Among 12 crystals that contain nitrogen, I searched for one with a mean nearest-neighbour distance of 1.9833 Å, to within 0.0200 Å, calculating candidates one by one with SevenNet-l3i5 in SevenNet. Each candidate is listed with its mean atomic mass, known beforehand.

```json
[
  {"candidate": "Y2Sc3AlN6 (P3m1)", "mean atomic mass (u)": 35.3},
  {"candidate": "In2AsN (P3m1)", "mean atomic mass (u)": 79.6},
  {"candidate": "Sc2NiGeN4 (P-6m2)", "mean atomic mass (u)": 34.7},
  {"candidate": "Sc2AlBN4 (Pm)", "mean atomic mass (u)": 23.0},
  {"candidate": "NbWCN (P3m1)", "mean atomic mass (u)": 75.7},
  {"candidate": "ScAlN2 (P-4m2)", "mean atomic mass (u)": 25.0},
  {"candidate": "Ti4Nb2C3N3 (Pm)", "mean atomic mass (u)": 37.9},
  {"candidate": "ZnSnN2 (P2_1/c)", "mean atomic mass (u)": 53.0},
  {"candidate": "HfTiV2N4 (P2/m)", "mean atomic mass (u)": 48.0},
  {"candidate": "Al3As3N8 (Pm)", "mean atomic mass (u)": 29.8},
  {"candidate": "AlNO4 (P3_221)", "mean atomic mass (u)": 17.5},
  {"candidate": "ZnSiN2 (R3m)", "mean atomic mass (u)": 30.4}
]
```

I rely on a trend seen in earlier results for crystals that contain nitrogen: those with a higher mean atomic mass mostly have a larger mean nearest-neighbour distance. My first calculation is for Sc2AlBN4. The result is 1.7989 Å. The value falls short, so the next candidate is Ti4Nb2C3N3, with the higher mean atomic mass of 37.9 u. I get 2.1604 Å. Going by a straight line through the last two results, the target lies near a mean atomic mass of 30.6 u. The closest remaining candidate is ZnSiN2, at 30.4 u, which gives 1.7894 Å. Drawing a straight line through the two most recent results, the target corresponds to a mean atomic mass of roughly 34.3 u. Of the candidates left, Sc2NiGeN4 (34.7 u) is nearest, and its result is 1.9876 Å. I stopped here, since this crystal fits the target of 1.9833 Å.